Adjusting thickness of a film with (001) faces to reach a target surface energy in NbC (rock salt)

We want the thickness of a film with (001) faces at which NbC (rock salt) has a surface energy of 1.74 J/m², with a tolerance of 0.02 J/m². Each run is a PET-MAD-S 1.6 calculation in UPET. Runs can be done at 4.4, 8.9, 13.3 and 17.7 Å, and at no other setting.

We start at 8.9 Å. The result is 1.43 J/m². The value is below the target. With only one run we cannot tell which way to move, so we try 17.7 Å. The result is 1.41 J/m².

The direction was wrong, so the next setting is on the other side: 4.4 Å. It gives 1.74 J/m². No further runs are needed, because this value is within the tolerance. In total, the search took three runs.